# Finding the right biaxial strain in the (001) plane for a chosen volume per atom in Mg2SeS (P-4m2)

At which biaxial strain in the (001) plane does the volume per atom of Mg2SeS (P-4m2) reach 24.003 Å³, within 0.030 Å³? Calculations with PBEsol in the unnamed code can answer this. Runs were possible at a fixed set of settings only. These were -2, -1, 0, +1 and +2 %.

A first calculation at 0 % gives 24.298 Å³. The search tries -2 % next and gets 23.989 Å³. The reason for this choice is simple. The value was too high, and stretching a crystal usually gives it more volume. That is within the tolerance, and the search ends. Exactly 24.003 Å³ would lie near -1.91 %, if we interpolate between the runs.